We want to find the share of Al replaced by Zn at which Al (hcp) attains a volume per atom of 14.790 Å³, to within 0.100 Å³. This is done with a series of calculations using PBEsol in GPAW 26.7.0. Runs can be made at 0, 25, 50, 75 and 100 %, but not at values in between or beyond these.

We begin at 50 %, where the calculation yields 15.463 Å³.
The value so far lies above the target. Since one run cannot show the direction to go, we try 75 % next and obtain 14.757 Å³.
With this result inside the tolerance, the search stops, having taken two runs in total.
If we interpolate between the calculated points, the value of exactly 14.790 Å³ corresponds to roughly 73.8 %.